# Candidates for a target formation energy among crystals of space group I-4m2

Among 12 crystals of space group I-4m2, a crystal with a formation energy of -1.32 eV/atom ± 0.05 eV/atom is sought. Candidates are calculated one by one with PBEsol in Quantum ESPRESSO.

Candidates and their known mean atomic mass:

```
candidate,mean atomic mass (u)
Al5SbAs4,55.64
In3As2P,87.55
TaVBi2O8,64.82
Al3As2P,43.63
In5SbAs4,99.55
ScAlIn2N4,44.70
Al3Ga2SbAs4,64.18
Ga3As2P,65.00
Na2MnNiO4,27.95
Ca2LaTaN4,57.01
ZnPb2SeS2,103.81
In3BiP2,102.56
```

In earlier results for crystals of space group I-4m2, mean atomic mass and formation energy mostly rise together, with a higher mean atomic mass corresponding to a higher formation energy. Candidates are chosen accordingly.

The search begins with In3As2P, for which the calculated formation energy is -0.19 eV/atom.

This is too high, so a crystal with a lower mean atomic mass is next: Al3As2P, with a mean atomic mass of 43.63 u. It gives -0.48 eV/atom.

The result is too high. Na2MnNiO4, with a lower mean atomic mass of 27.95 u, follows and gives -1.34 eV/atom.

This is within the tolerance of the target, so this crystal is the one sought.